### ZnSe (rock salt): setting the lattice parameter a by means of pressure

The aim is to find the pressure at which the lattice parameter a of ZnSe (rock salt) reaches 5.275 Å, within 0.007 Å. This is determined by calculations with r2SCAN in the unnamed plane-wave code. Calculations are available only at the following settings: 0, 2, 4 and 8 GPa.

Starting at 0 GPa, the value obtained is 5.316 Å. At this stage the result is too high. It is known that pressure usually shortens the lattice parameters. The search therefore moves to 2 GPa, where the calculated value is 5.275 Å. The result matches the target within the tolerance, and the workflow stops after two runs.